Selection of a crystal with a given volume per atom from crystals of space group Pmmm

Among 9 crystals of space group Pmmm, a crystal with a volume per atom of 14.518 Å³ (tolerance 0.100 Å³) is sought. Candidates are calculated one after the other with SevenNet-l3i5+D3(BJ) using SevenNet. Known values of the mean atomic mass are given for all candidates in the following table.

```
candidate   mean atomic mass (u)
SrCaTiMnO6                 32.65
Mg3CdF8                    28.11
Mg3ZnF8                    24.19
Si3SnO8                    27.58
KZr2AlO6                   34.45
BaZrHfPbO6                 71.02
Mg3HgF8                    35.46
BaSrZrHfO6                 59.07
RbHf2AlSO5                 58.15
```

Earlier results for crystals of space group Pmmm show that a higher mean atomic mass mostly goes with a larger volume per atom. This is used to guide the choice of candidates.

A first calculation is made for BaZrHfPbO6, giving 14.655 Å³.

As the value lies above the target, BaSrZrHfO6 is selected, having a lower mean atomic mass of 59.07 u. It gives 14.565 Å³.

This crystal is accordingly taken as the one that was looked for, and no further crystals are examined.